Among 10 crystals that contain germanium, we look for one whose mean nearest-neighbour distance lies within 0.0300 Å of 2.5072 Å. The calculations use CP2K at the PBEsol level, one candidate at a time.

For all candidates, the mean atomic mass is available in advance:

```
candidate,structure,mean atomic mass (u)
SiGe,wurtzite,50.36
Li2MoGeS6,R-3,37.48
ZnNi2Ge,Heusler,63.85
Li6Zn2Pt6GeSn,Fmm2,95.89
GeO2,Fddd,34.88
Ti2GeO6,C222,29.37
HfNiGe2,Pmn2_1,95.61
LiPd2Ge,Heusler,73.10
Ti3SiGe2,P6_3/mmc,52.82
Si6GeSn,P-42m,44.98
```

In earlier results for crystals that contain germanium, crystals whose mean atomic mass is higher mostly have a mean nearest-neighbour distance that is larger as well. This trend steers the search.

For the first candidate, GeO2, the result is 1.7487 Å.

As the value falls short of the target, a crystal with a higher mean atomic mass is chosen next. This is HfNiGe2, at 95.61 u, and the result is 2.4932 Å.

That matches the target within the tolerance, and the search stops.